**Data for TaCo6W (P4/mmm): density against biaxial strain in the (001) plane**

At which biaxial strain in the (001) plane does the density of TaCo6W (P4/mmm) reach 13.017 g/cm³, within 0.020 g/cm³? This is determined by calculations with PBEsol in VASP 6.6.1. No settings other than -0.8, 0, +0.8 and +1.6 % were considered in the calculations.

A first run is made at 0 %. It gives 13.135 g/cm³.

The next run used +1.6 %, which gave 12.918 g/cm³. This setting was chosen on the side indicated by physics, since stretching a crystal usually lowers its density and the preceding value was too high.

The last two runs, joined by a straight line, place the target at about +0.87 %. At +0.8 %, the nearest setting available, 13.025 g/cm³ is obtained.

This value lies within the tolerance, so the search was concluded after three runs.